Target: a band gap of 1.51 eV, within 0.30 eV. Candidates: 9 crystals that contain nitrogen. Method: PBE0 in VASP 6.6.1, one candidate per run. All geometries had been optimized with PBE+D3(BJ) before this work.

Below, each candidate appears with its known mean atomic mass.

| candidate | structure | mean atomic mass (u) |
|---|---|---|
| Al2PN | R3m | 25 |
| AlBAsN | P-6m2 | 32 |
| ScH4NF4 | I4/mcm | 14 |
| CaScH2N | P-6m2 | 20 |
| AlH4NF4 | I4/mcm | 12 |
| InH4NF4 | I4/mcm | 21 |
| AlB2PN2 | P-6m2 | 18 |
| GaBPN | P-6m2 | 31 |
| GaH4NF4 | I4/mcm | 16 |

For crystals that contain nitrogen, mean atomic mass and band gap mostly move in opposite directions in earlier results. A higher mean atomic mass therefore suggests a smaller band gap.

First, GaH4NF4: the band gap is 8.23 eV.

Since the value is too high, we try GaBPN. Its mean atomic mass of 31 u is higher. The result is 1.29 eV.

It meets the target within the tolerance. The search ends after two runs.